Which of 12 crystals with the half-Heusler structure comes to a minimum optical phonon frequency of 150.6 cm⁻¹, within 4.0 cm⁻¹, was determined through successive PBE calculations in VASP, one candidate per run. For each candidate, the volume per atom had already been calculated. These values are as follows.

```
candidate  volume per atom (Å³)
HfVSi                      19.5
ScInGe                     25.2
ScPtSb                     21.8
PdMoSi                     17.3
AlNiCu                     14.5
ErAlAu                     24.2
PtMoSi                     17.3
NiMoSi                     14.7
VRuSi                      15.6
DyPtBi                     26.0
ZrCoAs                     16.6
ScNiBi                     20.5
```

In earlier results for crystals with the half-Heusler structure, the minimum optical phonon frequency mostly falls as the volume per atom rises, and this relation guided which candidate came next.

The initial candidate, PtMoSi, has a calculated minimum optical phonon frequency of 210.3 cm⁻¹.

As the value is above the target, ScPtSb is chosen next for its larger volume per atom of 21.8 Å³, and it gives 148.6 cm⁻¹.

This crystal is therefore the one that was sought, and the search ended there.